Which of 14 crystals that contain germanium has an effective hole mass of 0.546 mₑ, within 0.080 mₑ? The effective hole mass is calculated with r2SCAN in GPAW, one candidate at a time. Each candidate's band gap is known from earlier work of this kind and is shown in the following table.

\begin{tabular}{lr}
\hline
candidate & band gap (eV) \\
\hline
CaMgGe (half-Heusler) & 0.92 \\
Ge4SnC (P2\_1) & 0.69 \\
Ga2CdGeAs4 (I-42m) & 0.45 \\
Ag2GeS3 (Cmc2\_1) & 0.90 \\
NaGeI3 (R3m) & 1.25 \\
Si3Ge2O10 (Imm2) & 5.49 \\
TlGeI3 (cubic perovskite) & 0.34 \\
ZrPtGe (half-Heusler) & 1.32 \\
Ge2O3 (P2\_1/c) & 2.17 \\
SiGe3O8 (C2/m) & 3.07 \\
Si2GeSnO8 (Pmmm) & 3.22 \\
Si5GeC6 (P3m1) & 2.15 \\
Ge3Sn3N8 (C2) & 1.01 \\
Al4GeO8 (C2/m) & 4.77 \\
\hline
\end{tabular}

Earlier results for crystals that contain germanium show that those with a larger band gap mostly also have a larger effective hole mass, and this guides the choice among the candidates.

For SiGe3O8, the first crystal examined, the result is 1.305 mₑ.

Too high, then. Moving to a smaller band gap leads to Si5GeC6 (2.15 eV), for which the calculation returns 0.589 mₑ.

This crystal fulfils the requirement, and no further candidates need to be examined.